The question is which of 13 crystals that contain fluorine has a maximum zone-centre phonon frequency without LO shift of 562.6 cm⁻¹, within 20.0 cm⁻¹. The maximum zone-centre phonon frequency without LO shift is calculated with PET-MAD-S 1.6 in UPET, one candidate at a time. For each candidate, the mean nearest-neighbour distance is available from earlier calculations:

```
candidate  structure  mean nearest-neighbour distance (Å)
Cu2ClF        P4/mmm                                2.255
K2HgCl2F2     I4/mmm                                2.402
HfGaP2F        P-6m2                                2.324
BaMgCl2F2         Cm                                2.264
K2PdF4        P4/mmm                                2.197
Hg2AsF         P-6m2                                2.614
YInF6         P4/mmm                                2.097
LiTlGeF6       F-43m                                1.969
HfGaN2F        P-6m2                                1.961
ZrPb3F10        Pmmm                                2.331
BaSrF4          R-3m                                2.539
K2TlWF6        Fm-3m                                2.330
MgHgH3F         Amm2                                1.927
```

Among crystals that contain fluorine, a larger mean nearest-neighbour distance mostly goes with a lower maximum zone-centre phonon frequency without LO shift, at least in earlier results. That is a useful guide here.

I began with K2TlWF6 and got a maximum zone-centre phonon frequency without LO shift of 507.5 cm⁻¹. The value falls short, so the choice falls on BaMgCl2F2, which has a smaller mean nearest-neighbour distance of 2.264 Å. It gives 499.9 cm⁻¹. That moved away from the target for BaMgCl2F2, so the rule based on mean nearest-neighbour distance clearly has limits. With the last result too low, K2PdF4 follows (mean nearest-neighbour distance 2.197 Å, which is smaller), and it gives 524.5 cm⁻¹. The last two results, joined by a straight line, reach the target at a mean nearest-neighbour distance of about 2.093 Å. So next is YInF6, with 2.097 Å, giving 573.4 cm⁻¹. It falls within the tolerance, so the crystal has been found.